### Determination of the thickness of a film with (10-10) faces at which ScAuGe (P6_3mc) reaches a target work function

This search determines the thickness of a film with (10-10) faces that brings the work function of ScAuGe (P6_3mc) to 4.813 eV, within 0.020 eV. Calculations use PBEsol and are performed in GPAW. Runs are available only at the following settings: 3.7, 7.5, 11.2 and 14.9 Å.

At 14.9 Å, the calculated value is 4.869 eV. The initial run, at the outermost available setting, gave a value that is too high. One side of the range is left. 11.2 Å is tried next and yields 4.844 eV. The change was in the right direction but too small. Continuing to 7.5 Å gives 4.800 eV. This value lies within the tolerance around the target of 4.813 eV, so the search stops here.

Runs, in chronological order:

| thickness (Å) | work function (eV) |
|---|---|
| 14.9 | 4.869 |
| 11.2 | 4.844 |
| 7.5 | 4.800 |